We look for the share of S replaced by Cl that brings the lattice parameter a of HfS2 (CdI2 type) to 3.5704 Å, with a tolerance of 0.0030 Å, using PBE+D3(BJ) calculations in VASP. The set of available settings is limited to 0, 5.56, 12.5 and 25 %.

The first run, at 25 %, gives 3.5455 Å. At the extreme setting the value is too low. With no setting further out to try, the search has to continue on the opposite side, and 12.5 % is the next candidate. Its result is 3.5714 Å. That is within the tolerance, so the search finishes after two runs. For exactly 3.5704 Å, interpolation between the runs gives about 12.98 %.